**Which of the films that contain sulfur has the wanted electron affinity**

Question: which of 10 films that contain sulfur has an electron affinity of 3.77 eV, within 0.05 eV? The electron affinity is calculated with HSE06 in the unnamed plane-wave code, one candidate at a time. Known band gaps of the candidates, from earlier calculations:

```
candidate        crystal structure    film  band gap (eV)
Cd2SeS(110)                  I-42d   8.4 Å          2.414
MgHgS2(010)                     Cm   6.2 Å          2.772
Bi2SO2(100)                   Pnnm   5.7 Å          2.028
Mg2ZnCd2S5(100)               Imm2   4.0 Å          3.591
ZnCd2Hg2S5(010)                 Cm   8.1 Å          2.233
SrAlGaS4(100)               P4/nbm  11.0 Å          3.953
Mg2ZnSe2S(100)              Cmc2_1   6.2 Å          3.521
GaAg2BS4(100)                  I-4   8.2 Å          2.681
CdHgS2(100)                 Pna2_1  10.8 Å          1.813
CaCu2S2(11-20)               P-3m1   7.7 Å          2.240
```

Guide: among films that contain sulfur, earlier results link a larger band gap with a smaller electron affinity in most cases. For ZnCd2Hg2S5(010), the first candidate, the electron affinity is 4.18 eV. The value exceeds the target, so the choice moves to a larger band gap. GaAg2BS4(100) (2.681 eV) gives 3.73 eV. With this result the target 3.77 eV is met, and this crystal is the answer.